**Which of the crystals that contain silicon has the wanted mean nearest-neighbour distance**

Among 13 crystals that contain silicon, I look for one with a mean nearest-neighbour distance of 2.3196 Å, within 0.0300 Å, calculating one candidate at a time with MACE-MPA-0 in MACE 0.3.16. For each candidate, the mean atomic mass is already known. The table gives it.

\begin{tabular}{lrr}
\hline
candidate & structure & mean atomic mass (u) \\
\hline
Si8GeSn2C5 & Cm & 37 \\
Hf3SiO8 & Pmm2 & 58 \\
Zr4W3MoSi8 & Pm & 77 \\
La2PdPtSi4 & Amm2 & 86 \\
Ni3RuSi8 & Cmmm & 42 \\
Zr2SiGeO8 & P3m1 & 34 \\
TiPt7Si8 & Pm & 102 \\
MoSi7C8 & R3m & 24 \\
Co2PdIrSi4 & Pm & 66 \\
Nb3MoSi4 & Pm & 61 \\
Pd5Si3Ge2 & C2/m & 76 \\
Mo5Si3 & I4/mcm & 71 \\
LaRhSi & P2\_13 & 90 \\
\hline
\end{tabular}

Earlier results for crystals that contain silicon show that those with a higher mean atomic mass mostly have a larger mean nearest-neighbour distance, and I use that to guide the choice.

First comes Mo5Si3. Its mean nearest-neighbour distance is 2.5115 Å. That is too high, so I take a crystal with a lower mean atomic mass next: Hf3SiO8, whose mean atomic mass is 58 u. It gives 1.9021 Å. The linear estimate from the last two results points to a mean atomic mass of about 67 u. Co2PdIrSi4 is nearest among those left, with 66 u, and comes out at 2.3226 Å. It falls within the tolerance, so this crystal is the one, found after three runs.